Looking through crystals that contain selenium for a crystal of the right minimum direct gap

Out of 14 crystals that contain selenium, which one has a minimum direct gap of 1.148 eV, to within 0.060 eV? I calculated the candidates one by one with PBE+D3(BJ) in VASP.

Here is the formation energy for each candidate, taken from earlier calculations:

```
candidate     structure  formation energy (eV/atom)
ZnSe        zinc blende                       −0.66
La2HSe2I           Pmm2                       −1.66
Bi3AsSe6             Cm                       −0.31
MoTeSe            P-6m2                       −0.45
In8Se7S              Cm                       −0.49
Hf3PtSe5S3         P3m1                       −1.22
GaTlSeS            P3m1                       −0.35
MoSeS            P6_3mc                       −0.84
Y3InSe3S3           R3m                       −1.63
Ga2SeS             C2/m                       −0.63
Al8Se5S3           P3m1                       −0.74
Mo2Se3S           P-6m2                       −0.75
InSb2Se4Br         C2/m                       −0.46
As2Se2S              Cm                       −0.15
```

Earlier results show that, for crystals that contain selenium, those with a higher formation energy mostly have a smaller minimum direct gap. The choice of candidates follows this.

For the first calculation I took Al8Se5S3. The result is 2.346 eV. Since the result is too high, I moved to a crystal with a higher formation energy, namely As2Se2S (−0.15 eV/atom), which gives 0.842 eV. The linear estimate from the last two results is a formation energy of roughly −0.27 eV/atom. Bi3AsSe6, with −0.31 eV/atom, is the closest of those left, and its result is 0.266 eV. For Bi3AsSe6 the result moved away from the target, which shows that the formation energy alone is not a reliable guide. Since the result is too low, I moved to a crystal with a lower formation energy, namely ZnSe (−0.66 eV/atom), which gives 1.303 eV. A straight line through the last two results puts the target at a formation energy of about −0.61 eV/atom. Of the remaining candidates, Ga2SeS is closest, at −0.63 eV/atom, and it gives 1.177 eV. So this is the one, and the search ends after five runs.